## Tuning the lattice parameter c of InAgAu2Sn (P3m1) through the pressure

The aim is to find the pressure that brings the lattice parameter c of InAgAu2Sn (P3m1) to 6.02 Å within 0.01 Å. We calculate this with PBE in VASP 6.6.1. We compute this quantity only at 0, 2, 4 and 6 GPa.

At 0 GPa, the calculation yields 6.13 Å. The value so far is too high. Since pressure usually shortens the lattice parameters, the next run uses 2 GPa, which gives 6.02 Å. With this value inside the tolerance around the target of 6.02 Å, the search concludes.